Aim of this series: the biaxial strain in the (001) plane giving MgZnO2 (P-4m2) a volume per atom of 11.78 Å³ within 0.01 Å³, found from runs with PBEsol in GPAW. Only the settings -1.2, 0, +1.2 and +2.4 % were available for runs.

A first calculation at 0 % gave 11.85 Å³. Since the value was too high and stretching a crystal usually gives it more volume, the setting was moved to -1.2 %. That run gave 11.78 Å³. That met the target within the tolerance. The search was closed after two runs.